I wanted to find the pressure at which BeTe (NiAs type) has a lattice parameter c of 5.802 Å (tolerance 0.020 Å), so I ran VASP 6.6.1 with HSE03 at several settings. The settings available to me are 0, 5, 10 and 20 GPa, and nothing in between.

The first calculation was at 5 GPa. It came out at 5.879 Å. The value so far was too high. Since pressure usually shortens the lattice parameters, I knew which side to go to, and the next run at 20 GPa gave 5.670 Å. The last two runs, joined by a straight line, point to about 10.5 GPa. I went with 10 GPa, the closest I could do, which gave 5.796 Å. That falls within the tolerance, so I did not need further runs. It took three runs in all.